### A search of crystals that contain aluminium for a given effective hole mass

Among 11 crystals that contain aluminium, one is to be found whose effective hole mass equals 0.14 mₑ within a tolerance of 0.01 mₑ. The candidates are calculated one after another, with AM05 in SIESTA. The minimum direct gap of each candidate is known from earlier calculations and is listed in the table below.

| candidate | minimum direct gap (eV) |
|---|---|
| AlGa4As2P3 (R3m) | 1.2 |
| Sc2AlInN4 (Cm) | 1.6 |
| Al2GaInP4 (P-4m2) | 1.7 |
| AlCd2AuTe4 (I-42m) | 0.5 |
| ScAlBi2O6 (P-6m2) | 1.6 |
| NaAlCd2Te4 (I-42m) | 1.3 |
| Al2GaAsP2 (Cm) | 1.4 |
| LiAl2AgTe4 (I-4) | 1.9 |
| Al6GaAs6P (Cm) | 1.7 |
| Al2GaInSb4 (P-4m2) | 0.5 |
| AlGa2N3 (Cm) | 2.6 |

For crystals that contain aluminium, earlier results indicate that the effective hole mass is mostly larger where the minimum direct gap is larger. This trend is used in choosing the next candidate. A first calculation is made for Al2GaAsP2, giving 0.35 mₑ. The value lies above the target. A candidate with a smaller minimum direct gap is therefore needed, and NaAlCd2Te4, with 1.3 eV, is calculated, giving 0.31 mₑ. A value above the target calls for a crystal with a smaller minimum direct gap. The choice falls on AlGa4As2P3 (1.2 eV), which yields 0.16 mₑ. As the result is too high, AlCd2AuTe4 is taken next, its minimum direct gap of 0.5 eV being smaller. The calculation gives 0.15 mₑ. The crystal sought has thus been found, after four runs.